We sought the strain along [0001] under uniaxial stress at which the transverse strain of LaLuCO (R3m) reaches -0.81 %, within 0.10 %, using SevenNet-0 calculations in SevenNet 0.13.0. Runs can be carried out only at -3, -1.5, +1.5 and +3 %, with no intermediate settings.

At -3 %, the initial run returns 1.04 %. It is known that a crystal that is stretched in one direction usually shrinks across it. As the value reached so far is too high, the search moves to the side this points to, where -1.5 % gives 0.50 %. According to a linear estimate from the last two runs, the target is reached at about +2.1 %. At +1.5 %, the closest available setting, we find -0.46 %. From a straight line through the last two points, the target should lie at roughly +2.6 %. The run at +3 %, the nearest setting available, yields -0.86 %. Since this is within the tolerance, the search is complete after four runs.

All runs described above are summarised below, listed in the sequence in which they were performed.

| strain (%) | transverse strain (%) |
|---|---|
| -3 | 1.04 |
| -1.5 | 0.50 |
| 1.5 | -0.46 |
| 3 | -0.86 |